For LaAs (rock salt), I look for the share of As replaced by Sn at which the lattice parameter a comes to 6.1503 Å, within 0.0040 Å, using PBEsol in the unnamed code. Keep in mind that the setup allows 0, 6.25, 12.5 and 25 % and nothing else.

Starting at 25 %, I get a value of 6.2000 Å. The first run was made at an extreme of the available settings, and the value obtained was too high. Only the settings on one side therefore remain, and 12.5 % is taken next. It gives 6.1514 Å. It falls within the tolerance, which ends the search after two runs.